This section follows a search for the strain along [100] under uniaxial stress that brings the transverse strain of HfTi2VO8 (Cmmm) to -0.221 %, with a tolerance of 0.020 %, based on PBEsol runs in VASP 6.6.1. Runs are available at -1.6, -0.8, +0.8 and +1.6 % and at no other settings, which means the setting in question can only be one of these.

The search begins at +0.8 %, where the result is -0.117 %. It is known that a crystal that is stretched in one direction usually shrinks across it. With the current value too high, this pointed the search toward +1.6 %, and the run there gave -0.231 %. This lies within the tolerance, so the search ends here after two runs.